Using MACE with MACE-MPA-0, the maximum zone-centre phonon frequency without LO shift is calculated for one of 9 crystals that contain copper after another, until one comes within 10.00 cm⁻¹ of 150.84 cm⁻¹.

Earlier calculations already give the mean nearest-neighbour distance for every candidate, as listed here.

| candidate | structure | mean nearest-neighbour distance (Å) |
|---|---|---|
| Nb2CuRu | P4/mmm | 2.748 |
| GaCuTeSe | P4/mmm | 2.723 |
| CoNiCu | I4mm | 2.475 |
| Th2Cu | I4/mcm | 3.044 |
| CoNi2Cu4 | Imm2 | 2.485 |
| Zn2CuO3 | P6_3mc | 1.982 |
| Ti2CuAg | P4mm | 2.703 |
| V13Cu3 | P4/mmm | 2.553 |
| Cu2H2SO | Pm | 1.481 |

As a guide, earlier results show that crystals that contain copper with a larger mean nearest-neighbour distance mostly have a lower maximum zone-centre phonon frequency without LO shift. Starting with CoNi2Cu4, the calculation gives 243.86 cm⁻¹. Since the result is above the target, a crystal with a larger mean nearest-neighbour distance comes next. Ti2CuAg, at 2.703 Å, gives 279.85 cm⁻¹. Against the rule of thumb, Ti2CuAg ends up further from the target. Clearly the mean nearest-neighbour distance is not the only thing that matters here, so the search continues. To bring the value down, a crystal with a larger mean nearest-neighbour distance is needed. Nb2CuRu, with a mean nearest-neighbour distance of 2.748 Å, gives 176.23 cm⁻¹. Too high. Moving to a larger mean nearest-neighbour distance, the next choice is Th2Cu (3.044 Å), which yields 146.14 cm⁻¹. That matches 150.84 cm⁻¹ within the tolerance, so this crystal is the one sought, found after four runs.